Find which of 11 crystals of four elements has an effective electron mass within 0.020 mₑ of 0.082 mₑ. Each candidate is calculated in turn, using PBEsol in Quantum ESPRESSO 7.5.

We begin with the minimum direct gap of each candidate, known from earlier calculations.

```
candidate          minimum direct gap (eV)
ZnBeTeSe (P3m1)                       1.31
AlGa7As5P3 (Pm)                       0.94
Mg4SiGeO8 (P3m1)                      3.93
GaB2As2P (P3m1)                       1.28
CsRbHfF6 (P3m1)                       7.32
Li2TaNbO6 (Fm-3m)                     1.97
Zn2AlGa3O8 (R-3m)                     2.96
Li2MgGeO4 (C2/m)                      3.52
Mg2HfSiO6 (Cc)                        4.82
YInCu2O4 (C2/m)                       1.22
Al3Ga5As4P4 (R3m)                     0.94
```

Earlier results for crystals of four elements show that those with a larger minimum direct gap mostly have a larger effective electron mass. This guides the choice.

We begin with Li2MgGeO4, which gives 0.419 mₑ.

Above target, so the next candidate has a smaller minimum direct gap. This is AlGa7As5P3, at 0.94 eV, giving 0.071 mₑ.

The result agrees with the target of 0.082 mₑ within the tolerance, so this is the crystal sought.